Matching a required density within a set of crystals that contain chromium

We now seek, among 14 crystals that contain chromium, a crystal with a density of 5.97 g/cm³, allowing 0.20 g/cm³. The density is obtained with PET-OMat-S in UPET for one candidate after another. The table below gives the mean atomic mass of each candidate, which is known beforehand.

| candidate | mean atomic mass (u) |
|---|---|
| TiCrSiC3 (P3m1) | 27.3 |
| ZrCrF6 (Fm-3m) | 32.2 |
| ZrTi3CrN5 (Cm) | 35.7 |
| Nb4CrC2N3 (P-6m2) | 49.0 |
| MgCr4O8 (F-43m) | 27.7 |
| Zr2Ta3CrN6 (P3m1) | 71.8 |
| Cr4AlPbC2 (P-6m2) | 58.3 |
| CrCuS2 (R3m) | 44.9 |
| CrCoGe (P6_3/mmc) | 61.2 |
| CrCoSi2 (P2_1) | 41.8 |
| Cr3Fe3Sn2 (P-6m2) | 70.1 |
| CrIn2FeCu4 (R-3m) | 74.0 |
| TiCrSb2 (P-3m1) | 85.8 |
| Cr4AlS8 (F-43m) | 37.8 |

Among crystals that contain chromium, a higher mean atomic mass has mostly gone together with a higher density in earlier results, and the search makes use of this.

1. The search starts with Nb4CrC2N3. Its density is 7.61 g/cm³.
2. To bring the value down, we move to a lower mean atomic mass and take ZrTi3CrN5, at 35.7 u. The calculation gives 5.90 g/cm³.

This crystal satisfies the search, which ends here after two runs.